## Searching crystals of space group C2/m for a target formation energy

Calculations with PET-MAD-S 1.6 in UPET are run on one candidate at a time to find which of 13 crystals of space group C2/m has a formation energy of −0.3590 eV/atom, within 0.0400 eV/atom.

For each candidate, the mean nearest-neighbour distance is already available from earlier calculations and is collected in the table that follows.

```
candidate	mean nearest-neighbour distance (Å)
Ge6Te3Se2S	2.848
Nb5Se2S2	2.548
HfTa3N4	2.228
IrTe2	2.643
Sc4BN5	2.075
Sc2AlInN4	2.154
Na6ZnSb2	3.004
K4AgAuAs2	2.963
Sb2AsPF	2.340
ZrTa4C5	2.234
Ti4CN3	2.115
HfW2SnS8	2.445
TiVSi4	2.448
```

Among crystals of space group C2/m, earlier results indicate that a larger mean nearest-neighbour distance mostly goes with a higher formation energy, so the search was steered by the mean nearest-neighbour distance of each candidate.

A first calculation, for TiVSi4, returns −0.4308 eV/atom. That result is too low, so the next candidate is a crystal with a larger mean nearest-neighbour distance: Nb5Se2S2, whose mean nearest-neighbour distance is 2.548 Å. It gives −0.9165 eV/atom. Contrary to the rule of thumb, Nb5Se2S2 took the value further from the target. The mean nearest-neighbour distance evidently does not decide the outcome by itself, and the search goes on. Being below the target, this calls for a larger mean nearest-neighbour distance. The next candidate is therefore Ge6Te3Se2S, whose mean nearest-neighbour distance of 2.848 Å leads to −0.0564 eV/atom. According to a linear estimate based on the last two results, a mean nearest-neighbour distance of about 2.742 Å should meet the target. Of the remaining candidates, IrTe2 lies closest at 2.643 Å, and the calculation returns −0.3415 eV/atom. This crystal is therefore the one the search was looking for, found after four runs.